Candidates from 14 films that contain magnesium are calculated one by one with PBEsol in Quantum ESPRESSO 7.5 until one has an ionisation energy of 6.208 eV within 0.080 eV. Previously calculated band gaps of the candidates are given in the table below.

| candidate | crystal structure | film | band gap (eV) |
|---|---|---|---|
| Mg3ZnO4(11-20) | R-3m | 4.5 Å | 0.68 |
| Mg2Si2SeO5(100) | – | 12 Å, Se at the surface | 0.71 |
| Mg4TeSe3(010) | Cm | 4.3 Å | 2.95 |
| MgZnTe2(11-20) | P3m1 | 6.6 Å | 2.20 |
| Mg2Zn2SeS3(11-20) | P3m1 | 9.8 Å | 2.49 |
| Sr2MgWO6(100) | I4/m | 11.1 Å | 1.91 |
| MgCdTeS(11-20) | P3m1 | 6.5 Å | 2.02 |
| MgGeO3(001) | C2/c | 5.1 Å | 2.87 |
| MgZn3O4(010) | Cm | 4.9 Å | 1.90 |
| Mg4ZnO5(110) | C2/m | 11.3 Å | 1.88 |
| Mg2ZnCdS4(11-20) | R-3m | 9.2 Å | 0.75 |
| MgHg4Te5(100) | I-4m2 | 9.2 Å | 0.77 |
| Mg2Zn3S5(11-20) | R3m | 3.9 Å | 3.07 |
| ScAlMgO4(11-20) | R3m | 6.5 Å | 3.70 |

The choice uses the trend found earlier for films that contain magnesium: a larger band gap mostly comes with a higher ionisation energy.

We start with Mg2Si2SeO5(100), whose ionisation energy comes out as 3.966 eV. Being too low, the result calls for a larger band gap. Mg2Zn3S5(11-20), with 3.07 eV, gives 6.308 eV. A straight line through the last two points gives a band gap of about 2.97 eV. We take Mg4TeSe3(010), whose band gap of 2.95 eV is nearest among those left, and obtain 6.198 eV. It is thus the crystal sought, identified after three runs.